Which thickness of a hydrogen-capped film with (10-10) faces gives SiC (wurtzite) a minimum direct gap of 4.021 eV? The tolerance is 0.030 eV. Runs with HSE06@PBE in GPAW 26.7.0 settle this. The crystal structures had been relaxed beforehand with PBE. Each run must use one of the settings 5.4, 8, 10.7 and 13.4 Å.

At 8 Å the result is 4.194 eV. The value is too high. One run gives no direction. The second run, at 10.7 Å, yields 4.030 eV. The result matches the target of 4.021 eV within the tolerance. The search stops after two runs.